The goal is to find, among 12 crystals that contain molybdenum, a crystal whose density is 6.99 g/cm³ to within 0.20 g/cm³. The density was computed with PBEsol in VASP, candidate by candidate. These are the candidates, along with their mean atomic mass, which is already known:

<table>
<tr><th>candidate</th><th>mean atomic mass (u)</th></tr>
<tr><td>Nb2Mo (I4/mmm)</td><td>94</td></tr>
<tr><td>Zr3Ru2MoSi3 (Amm2)</td><td>73</td></tr>
<tr><td>Hf2TiMoO8 (P-4m2)</td><td>52</td></tr>
<tr><td>Ti3NbMoN5 (I4mm)</td><td>40</td></tr>
<tr><td>CoIrMo2 (P3m1)</td><td>111</td></tr>
<tr><td>Zr2WMo3N6 (Cm)</td><td>62</td></tr>
<tr><td>WMoSi2O8 (Immm)</td><td>39</td></tr>
<tr><td>Tl2MoB2 (Imm2)</td><td>105</td></tr>
<tr><td>Ag4Mo (I4/m)</td><td>105</td></tr>
<tr><td>Mo2AsC (Pmm2)</td><td>70</td></tr>
<tr><td>VMo7N8 (P3m1)</td><td>52</td></tr>
<tr><td>Sr2NiMoSe6 (Fm-3m)</td><td>80</td></tr>
</table>

What helps here is that, in earlier results for crystals that contain molybdenum, a higher mean atomic mass has mostly come with a higher density. So the mean atomic mass can guide which one to check.

Tl2MoB2 comes first, at 10.65 g/cm³. That's above the target. Next is Zr2WMo3N6, whose mean atomic mass is lower at 62 u, and it gives 9.68 g/cm³. Since the result is above the target, I picked a crystal with a lower mean atomic mass, WMoSi2O8 with 39 u, and got 6.86 g/cm³. It's within the tolerance, so this is the one. Total: three runs.